### Target minimum direct gap of BN (P6_3/mmc): scan over pressure

The question was at which pressure the minimum direct gap of BN (P6_3/mmc) would come to 2.970 eV, with a tolerance of 0.020 eV. Calculations with LDA in Quantum ESPRESSO were used to answer it. Runs were limited to 0, 1.5, 3 and 4.5 GPa, and the answer was sought among these settings only.

The search began with a run at 0 GPa and a result of 3.430 eV. The opening run sat at one end of the range of settings, and its result was too high. That left settings on one side only, and the run at 1.5 GPa that followed gave 3.245 eV.

Going further in the same direction, we ran the calculation at 3 GPa and obtained 3.099 eV. The last two runs, joined by a straight line, pointed to about 4.3 GPa. The next run was therefore made at 4.5 GPa, the nearest available setting, and gave 2.979 eV. This was close enough to the target, and we stopped the search at that point.